The aim here is to find the biaxial strain in the (11-20) plane at which ZnCd3Se2S2 (R3m) has a mean nearest-neighbour distance of 2.5128 Å, within 0.0030 Å, using PET-OMat-S calculations in UPET. Only the settings -3, -1.5, 0, +1.5 and +3 % are available for runs in this workflow.

At +3 %, the initial run yields 2.5557 Å.

At this point the result is too high. It is known that stretching a crystal usually moves its atoms apart, so the search moves to +1.5 %, obtaining 2.5449 Å.

The last two runs, joined by a straight line, point to about -3.0 %. Running at the nearest available setting, -3 %, gives 2.4995 Å.

Drawing a straight line through the two most recent points suggests about -1.7 %. The closest setting that can be used is -1.5 %, yielding 2.5149 Å.

This lies within the tolerance, so the search ends.